### A crystal with a target minimum direct gap among crystals that contain gallium

The target is a minimum direct gap of 1.5 eV, within 0.1 eV, among 16 crystals that contain gallium. Each candidate's minimum direct gap is calculated in turn with WC in GPAW 26.7.0. These values rest on structures relaxed with PBE.

The table gives the known mean atomic mass of each candidate.

| candidate | mean atomic mass (u) |
|---|---|
| AlGaO3 (R-3) | 28.94 |
| Ga3In2P5 (Imm2) | 59.37 |
| NbGaC2 (P6_3mc) | 46.66 |
| Sc2AlGaN4 (Cm) | 30.33 |
| Ga4InP5 (Imm2) | 54.86 |
| GaSbO4 (P3_121) | 42.58 |
| Ga3InO6 (Cm) | 42.00 |
| AlGaBAs3 (C222_1) | 55.38 |
| AlGa2Sb3 (Imm2) | 88.62 |
| Al6GaBN8 (P-42m) | 22.16 |
| LuAl2GaO6 (R3) | 39.47 |
| Cs3GaP2 (C2/c) | 88.40 |
| Al4Ga4P7N (Cm) | 38.60 |
| Al4Ga3As6P (Cm) | 56.97 |
| Sc2AlGaO6 (Cm) | 28.26 |
| Lu2GaInO6 (P-3m1) | 63.05 |

Earlier results for crystals that contain gallium point to a rule that holds for most of them: a higher mean atomic mass goes with a smaller minimum direct gap. The candidates were picked on that basis.

For NbGaC2, the first candidate, the result is 0.9 eV. The value is too low, so a lower mean atomic mass is needed. Al4Ga4P7N, at 38.60 u, gives 0.2 eV. Contrary to expectation from mean atomic mass, the result for Al4Ga4P7N lies further from the target. The search continues with another candidate. Since the value is too low, the next choice is Sc2AlGaO6, whose mean atomic mass is lower at 28.26 u. The result is 3.6 eV. A linear estimate through the last two results puts the mean atomic mass at about 34.65 u. The nearest remaining crystal, Sc2AlGaN4 at 30.33 u, gives 1.5 eV. This is the crystal I was looking for, so the search ends here.